Minimum direct gap of RbZr2InO6 (I-42m) as a function of pressure

The question addressed here is at which pressure the minimum direct gap of RbZr2InO6 (I-42m) comes to 3.131 eV within 0.010 eV. Calculations with HSE06@PBE in GPAW provide the answer. The crystal structures were relaxed beforehand with PBE. Runs can be carried out at 0, 2, 4 and 6 GPa, and at no other setting.

The search begins at 2 GPa, where the result is 3.198 eV.

The value is above the target, but one result cannot show how the setting should change. A second run at 0 GPa gives 3.129 eV. This satisfies the tolerance, which concludes the search.